The question here is at which biaxial strain in the (010) plane the band gap of Mg3Zn5O8 (Imm2) reaches 1.60 eV, within 0.01 eV. Calculations with PBE in VASP answer it. Keep in mind that we can only run the calculations at -0.75, 0, +0.75 and +1.5 %, so the answer has to be one of those settings.

Starting at +1.5 %, the value is 1.54 eV. Starting at an extreme setting has a useful consequence here: the value was too low, so every remaining candidate lies on the same side. The next run used 0 % and returned 1.65 eV. From the last two runs, a linear estimate gives about +0.68 %. Taking the nearest available setting, +0.75 %, the result is 1.60 eV. The run at +0.75 % gives 1.60 eV, which is within the tolerance. That makes three runs altogether.